# Search over share of Y replaced by Ga for a target lattice parameter a of Y2O3 (R-3c)

The target was a lattice parameter a of 5.259 Å for Y2O3 (R-3c), with a tolerance of 0.040 Å, and the setting to find was the share of Y replaced by Ga. All runs used SevenNet-l3i5 in SevenNet. Only the settings 0, 25, 50, 75 and 100 % were available for runs, so I could not check anything in between.

I started at 50 %, which gave 5.463 Å. The value was above the target, but a single run gave no direction, so I tried 0 % as well. That gave 5.827 Å. A straight line through the last two runs reached the target at about 78 %. The nearest available setting was 75 %, which gave 5.254 Å. That matched the target of 5.259 Å within the tolerance, so I stopped.

Here are all the runs described above, in the order I ran them:

```
share replaced (%)  a (Å)
50                  5.463
0                   5.827
75                  5.254
```